### Matching a wanted maximum zone-centre phonon frequency without LO shift within a set of crystals of space group Imm2

Among 12 crystals of space group Imm2, one with a maximum zone-centre phonon frequency without LO shift of 622 cm⁻¹, within 20 cm⁻¹, is sought. Calculations with PET-OMat-S+D3(BJ) in UPET are run one candidate at a time. The table below shows the mean nearest-neighbour distance for each candidate. The values come from earlier calculations.

| candidate | mean nearest-neighbour distance (Å) |
|---|---|
| Al3AsP2 | 2.373 |
| LuScAlN3 | 2.143 |
| Cd2HgTe2S | 2.701 |
| YScAlN3 | 2.150 |
| AlB7As8 | 1.981 |
| ZnHg4Se3S2 | 2.506 |
| Zr3Ge3N8 | 1.970 |
| ScAlGaN3 | 2.068 |
| Ge3Sn3N8 | 2.002 |
| W2TeSe3 | 2.568 |
| Ga3In2AsP4 | 2.434 |
| ZnHg4Te5 | 2.758 |

Among crystals of space group Imm2, a larger mean nearest-neighbour distance mostly goes with a lower maximum zone-centre phonon frequency without LO shift. This follows from earlier results and guides the search. For ZnHg4Te5, the first candidate, the calculated maximum zone-centre phonon frequency without LO shift is 174 cm⁻¹. The value falls short of the target. Al3AsP2, whose mean nearest-neighbour distance is smaller at 2.373 Å, is calculated next. It gives 441 cm⁻¹. By a linear estimate, the target needs a mean nearest-neighbour distance of about 2.112 Å. Among the remaining crystals, LuScAlN3 is closest at 2.143 Å. Its result is 625 cm⁻¹. The result is close enough to the target of 622 cm⁻¹. This crystal is the answer, found after three runs.